To find which of 12 crystals of 5 elements reaches a formation energy of -2.3319 eV/atom within 0.1000 eV/atom, the candidates are calculated one by one with MACE-MPA-0+D3(BJ) in MACE 0.3.16. From earlier calculations, the volume per atom is available for every candidate. These values appear in the table that follows.

| candidate | structure | volume per atom (Å³) |
|---|---|---|
| Ga2In2Te2SeS | Cm | 29.00 |
| HfIn4Si2GeO14 | Cm | 13.18 |
| Zn2Cd2TeSe2S | P3m1 | 26.29 |
| SrMgHfTiO6 | F-43m | 12.55 |
| Mg2Zn4GaIn3O12 | Pm | 12.61 |
| Zn2Cd2GeSnO8 | Pmm2 | 12.55 |
| CsLiTaNbO6 | R3m | 13.71 |
| NaLaZrHfO6 | I-4 | 13.47 |
| Ag2HgSiTe3Se | Cm | 29.59 |
| BaSr2ZrTi2O9 | P-3m1 | 13.07 |
| SrCaTiSnO6 | Pmmm | 12.56 |
| Hf4As2BrClO4 | P1 | 15.92 |

Among crystals of 5 elements, a larger volume per atom has mostly gone with a higher formation energy in earlier results, and the choice of candidates follows this. The first candidate is BaSr2ZrTi2O9, with a formation energy of -3.3813 eV/atom. With the value too low, Hf4As2BrClO4 follows, having a larger volume per atom of 15.92 Å³. It gives -2.3099 eV/atom. The tolerance is satisfied, which identifies this crystal as the one the search was looking for.